We ask at which biaxial strain in the (010) plane the strain normal to the plane of Cd3TeSe2 (Cmc2_1) reaches 0.85 %, within 0.20 %, and answer this with calculations using SevenNet-l3i5+D3(BJ) in SevenNet. We restrict the runs to -2, -1, +1 and +2 %, and no intermediate settings are computed.

The search starts at +2 %, where the result is -1.82 %. The search now has a value that is too low. Because a crystal that is stretched in a plane usually gets thinner across it, it turns to +1 %, and this run produces -0.92 %.

Drawing a straight line through the two latest results puts the target near -1.0 %. At -1 %, the closest setting on offer, the result is 0.94 %. The value now falls within the tolerance, which ends the search after three runs.